Among 9 crystals that contain sulfur, we seek one whose bulk modulus is 34.88 GPa, to within 0.90 GPa. Runs in the unnamed code with PBE+D3(BJ) give the bulk modulus candidate by candidate. The table lists the volume per atom of every candidate, taken from earlier calculations.

| candidate | structure | volume per atom (Å³) |
|---|---|---|
| Nb2W2Se7S | P3m1 | 20.166 |
| TiSnSeS3 | P3m1 | 20.744 |
| BiSbS3 | C2/m | 24.618 |
| Mo3Se2S4 | Cm | 18.009 |
| ZrSeS | C2/m | 23.161 |
| VS2 | CdI2 type | 15.982 |
| Ti4Te3Se3S2 | P3m1 | 22.331 |
| In4TeSe2S | Pm | 30.085 |
| BiSbS3 | P2_1/m | 24.789 |

The choice follows a trend seen in earlier results for crystals that contain sulfur. Those with a larger volume per atom mostly have a lower bulk modulus.

We start with In4TeSe2S. Its bulk modulus comes out as 25.45 GPa.

The result falls short of the target. We move to a smaller volume per atom and pick BiSbS3 (C2/m) (24.618 Å³), which gives 37.34 GPa.

From a straight line through the last two points, the target falls at a volume per atom of about 25.749 Å³. We take BiSbS3 (P2_1/m) (24.789 Å³), the nearest one left, and get 32.82 GPa.

The search ends without a match. The results so far and the search rule place the wanted crystal at a volume per atom between 24.618 Å³ and 24.789 Å³, but no untried candidate falls in that range. The closest result is that of BiSbS3 (P2_1/m), at 32.82 GPa.